Search among crystals that contain tellurium for a target band gap

We set out to find which of 11 crystals that contain tellurium has a band gap of 4.536 eV, within 0.100 eV, calculating the band gap with TASK in GPAW for one candidate at a time. Structural relaxation had already been carried out with PBE before these values were calculated.

We started from the known mean atomic mass of all candidates, given in the table below.

| candidate | mean atomic mass (u) |
|---|---|
| Mg2Zn2TeSe2S (P-42_1m) | 62 |
| MgZnCd2Te4 (I-4) | 103 |
| Mg4TeSe2S (I-42m) | 52 |
| ZnCdTeSe (I-4m2) | 96 |
| Ga4Tl4Te6SeS (Amm2) | 123 |
| HgZnTe2 (P6_3mc) | 130 |
| BiSb3Te4Se2 (Pm) | 124 |
| Ga2Tl2Te3Se (Cmcm) | 126 |
| Ge3Sn2Te5 (Cm) | 109 |
| HgTe (zinc blende) | 164 |
| MgCd2Te2S (Imm2) | 89 |

The selection was guided by the trend seen earlier for crystals that contain tellurium, in which a higher mean atomic mass mostly comes with a smaller band gap.

For HgZnTe2, the first candidate, the band gap turned out to be 0.791 eV. This is too low, so we turned next to a crystal with a lower mean atomic mass, namely Mg2Zn2TeSe2S, whose mean atomic mass is 62 u. It gave 3.416 eV. With the value below the target, we moved to Mg4TeSe2S, whose mean atomic mass of 52 u is lower, and found 4.530 eV. With this result the sought crystal had been found, and no further candidates were examined.